A screen of point defects in crystals that contain phosphorus for a target change in volume per atom

Using PET-OMAD-S+D3(BJ) in UPET, we went through 13 point defects in crystals that contain phosphorus one candidate at a time, looking for one with a change in volume per atom of 2.110 %, within 0.080 %. The distance to the site's neighbours of each candidate is known from earlier calculations and is listed below.

| candidate | crystal structure | defect | mean distance to neighbours (Å) |
|---|---|---|---|
| Al4SbAs2P | Pm | 25% Ge | 2.416 |
| KAg2PS4 | I-42m | 12.5% Mg | 2.462 |
| GaIn3SbP3 | Pmm2 | 16.7% Sn | 2.657 |
| Al4Sb2AsP | P-42m | Cd-doped, cell of 32 atoms | 2.639 |
| TaNbP2 | Cm | 25% Ti | 2.463 |
| In2SbP | P-4m2 | Si-doped, cell of 32 atoms | 2.536 |
| AlGa2As2P | Imm2 | Se-doped, cell of 30 atoms | 2.513 |
| AlIn6As5P2 | Cm | 8.33% Pb | 2.686 |
| GaAlP2 | P3m1 | 5.56% Se | 2.486 |
| Ga2InP3 | I-4m2 | 6.67% Si | 2.428 |
| AlBPN | R3m | O-doped, cell of 28 atoms | 1.702 |
| Mg3AsP | Pmm2 | Sb-doped, cell of 30 atoms | 2.754 |
| ZnSnP2 | I-42d | Cu-doped, cell of 32 atoms | 2.232 |

For point defects in crystals that contain phosphorus, earlier results indicate that the change in volume per atom is mostly larger where the distance to the site's neighbours is larger. We rely on this when choosing candidates.

Calculating AlIn6As5P2 with 8.33% Pb first, we find a change in volume per atom of 0.964 %. The value lies below the target, so we move to Sb-doped Mg3AsP, whose larger distance to the site's neighbours of 2.754 Å should help. It gives 2.091 %. That result lies within the tolerance, which makes this crystal the one sought. The search took two runs in total.